The task: find the biaxial strain in the (001) plane at which the band gap of MgO (rock salt) comes to 6.743 eV, within 0.020 eV. The runs use G0W0@PBE in ABINIT. Structure relaxation was done separately, with PBE. For this search, the available settings are -0.8, 0, +0.8 and +1.6 %. Values in between cannot be calculated.

First try: +1.6 %. This gives 6.602 eV. Because the first run sat at the end of the range and came out too low, only one side can be searched. +0.8 % is tried next. It yields 6.749 eV. It meets the tolerance. In total the search took two runs. Exactly 6.743 eV lies at about +0.833 %, interpolated between runs.